Goal: find among 13 point defects in crystals that contain oxygen a crystal whose change in volume per atom is -5.191 %, within 0.200 %. Each candidate was calculated separately with PBEsol in Quantum ESPRESSO.

The distance to the site's neighbours of each candidate was already known from earlier calculations and is listed below.

| candidate | crystal structure | defect | mean distance to neighbours (Å) |
|---|---|---|---|
| Ga3PO7 | R3m | Cl-doped, cell of 33 atoms | 2.06 |
| Ba2SiO4 | Pnma | La-doped, cell of 28 atoms | 2.42 |
| WMoO6 | P4mm | Nb-doped, cell of 32 atoms | 1.93 |
| ScTaPb2O6 | Pmm2 | 16.7% Cl | 2.82 |
| MgZn7O8 | P3m1 | Al-doped, cell of 48 atoms | 1.81 |
| Zr3HfO8 | P-4m2 | 16.7% Y | 2.25 |
| RbSO2F | P2_1/m | 12.5% H | 1.39 |
| HfTi3O8 | P2 | 6.25% F | 2.14 |
| MnSO4 | Cmcm | 12.5% N | 1.55 |
| TiMnO3 | R3c | Cr-doped, cell of 40 atoms | 1.99 |
| MgCd3O4 | Amm2 | La-doped, cell of 32 atoms | 2.28 |
| AlInCu2O4 | P-6m2 | 12.5% N | 1.96 |
| Cs3CuO | P6_3/mmc | Cl-doped, cell of 30 atoms | 3.26 |

Earlier results for point defects in crystals that contain oxygen showed that those with a larger distance to the site's neighbours mostly have a larger change in volume per atom. This guided the choice of candidates.

The first candidate was Nb-doped WMoO6, and its change in volume per atom came out as 1.168 %.

Too high. The next candidate, MnSO4 with 12.5% N, had a smaller distance to the site's neighbours of 1.55 Å and came out at -5.222 %.

This was the crystal we were looking for, so the search ended after two runs.